**NiPtSiGe (Pm): in-plane stress controlled by biaxial strain in the (100) plane**

We sought the biaxial strain in the (100) plane at which the in-plane stress of NiPtSiGe (Pm) reaches 2.1 GPa within 0.5 GPa, using PBEsol calculations in VASP. Calculations are available only at the following settings: -2, -1, +1 and +2 %.

The first setting, -2 %, gives a value of -5.2 GPa. It is known that more stretching needs more tensile stress. As the value so far was too low, the search moved to -1 %, where the result was -2.6 GPa. The straight line through the last two points meets the target at roughly +0.8 %. We therefore ran +1 %, the nearest available setting, and obtained 2.4 GPa. The result is within the tolerance, so no further runs were required.